We search 10 crystals with the fluorite structure for a lattice parameter a of 6.430 Å within 0.090 Å, running PET-OMAD-S in UPET on one candidate after another.

Below, the table shows the mean atomic mass already available for all candidates.

| candidate | mean atomic mass (u) |
|---|---|
| SiO2 | 20.0 |
| NbH2 | 31.6 |
| SrCl2 | 52.8 |
| WSi2 | 80.0 |
| PdSn2 | 114.6 |
| TiO2 | 26.6 |
| PbCl2 | 92.7 |
| CuSn2 | 100.3 |
| SnF2 | 52.2 |
| PtGe2 | 113.4 |

Earlier results show a trend within crystals with the fluorite structure. A higher mean atomic mass mostly comes with a larger lattice parameter a, which points to the next candidate. Starting with WSi2, we obtain 5.827 Å. The result falls short of the target. We move to a higher mean atomic mass and take CuSn2 (100.3 u), which yields 6.386 Å. This crystal fits the target of 6.430 Å, and the search stops here.